The question was at which biaxial strain in the (001) plane the minimum direct gap of ZrHfO4 (P-4m2) reaches 3.841 eV, to within 0.040 eV. I've tried to answer it with PBE calculations in VASP. The calculations can only be run at 0, +1, +2 and +3 %.

The first run, at +1 %, gave 4.183 eV. That is above the target. To see which way the value moves, a second run was needed, and at +2 % it gave 3.973 eV.

Going by a straight line through the two most recent runs, the target should lie near +2.6 %. I used the nearest available setting, +3 %, which gave 3.769 eV. So the search ends without a match. The target, 3.841 eV, falls between the results for the neighbouring settings +2 % and +3 %, and neither is within the tolerance. The closest result is 3.769 eV, for +3 %. On a straight line between the two, the target would be met at about +2.6 %.